The question here is at which strain along [1-100] under uniaxial stress the transverse strain of CuRhO2 (R-3m) reaches -0.3 %, within 0.1 %. We answer it with PBEsol calculations in SIESTA 5.4.2. Only the settings -1.6, -0.8, +0.8 and +1.6 % were available for the runs.

The initial setting is +1.6 %, and it gives -0.5 %. Because a crystal that is stretched in one direction usually shrinks across it, a result that is too low tells us which side of the range to try next. We therefore choose -0.8 % and obtain 0.2 %. Drawing a straight line through the two most recent points gives roughly +0.91 % for the target. The closest setting we can use is +0.8 %, and it yields -0.2 %. This lies within the tolerance, which completes the search.